Matching a minimum optical phonon frequency within crystals of space group R3m that contain tellurium

We search 8 crystals of space group R3m that contain tellurium for a minimum optical phonon frequency of 41 cm⁻¹ within 3 cm⁻¹, running rev-vdW-DF2 in VASP 6.6.1 for one candidate after another. For each candidate, the volume per atom is already known from previous calculations:

| candidate | volume per atom (Å³) |
|---|---|
| Al2TeSe | 28.2 |
| MoTe2 | 25.5 |
| Ga2TeSe | 27.8 |
| Bi2Te2Se | 32.6 |
| In2TeSe | 33.0 |
| WTeS | 21.4 |
| BiSbTe3 | 33.7 |
| GeSnTeS | 26.3 |

Earlier results for crystals of space group R3m that contain tellurium show that those with a larger volume per atom mostly have a lower minimum optical phonon frequency. This guides the choice of the next candidate.

For Al2TeSe, the first candidate, the calculated minimum optical phonon frequency is 55 cm⁻¹.

Above the target, so the search turns to a larger volume per atom. Bi2Te2Se, at 32.6 Å³, yields 41 cm⁻¹.

The search therefore ends here, with this crystal as the one sought.